The question here is which biaxial strain in the (001) plane gives AlAs (zinc blende) a density of 3.765 g/cm³, within 0.004 g/cm³, and we settled it with PBEsol calculations in Quantum ESPRESSO. The available runs are restricted to -2.25, -1.5, -0.75 and 0 %, and intermediate settings were not computed.

We started at 0 %, which gives 3.706 g/cm³. So far the result is too low. Because stretching a crystal usually lowers its density, the search continued with -0.75 % and obtained 3.734 g/cm³. The last two runs, joined by a straight line, suggest roughly -1.58 %, and the nearest setting we could use, -1.5 %, yields 3.764 g/cm³. This is within the tolerance, which ends the search after three runs.